At which strain along [010] under uniaxial stress does the mean nearest-neighbour distance of Al5CoCu (Cm) reach 2.5098 Å, within 0.0006 Å? We answer this with PBEsol calculations in VASP 6.6.1. The calculations can be set up for the following settings and no others: -1.2, 0, +1.2 and +2.4 %.

The search begins at +2.4 %, with a result of 2.5177 Å. So far the result is too high. We know that stretching a crystal usually moves its atoms apart. This points to +1.2 % as the next setting, which gives 2.5142 Å. A straight line through the last two points hits the target at about -0.3 %. At 0 %, the closest available, we obtain 2.5101 Å. This falls within the tolerance. The search is complete after three runs.